What biaxial strain in the (100) plane puts the median optical transition energy of Cu2SiSe3 (Cc) at 2.12 eV? Within 0.05 eV is good enough. We try settings one by one with PBEsol in VASP. Runs are possible at 0, +1.5, +3 and +4.5 %. That's the full list.

First run: 0 %. Result: 3.11 eV. The first run used the extreme setting. Its value came out too high. That leaves one direction. We try +3 % and get 2.56 eV. Draw a straight line through the last two runs. It hits the target at about +5.4 %. The nearest setting we can use is +4.5 %. There we get 2.15 eV. Target met. At +4.5 % the result is 2.15 eV, after three runs in total.

This table collects the runs we just went through, in order.

```
strain (%)  median optical transition energy (eV)
0                                            3.11
3                                            2.56
4.5                                          2.15
```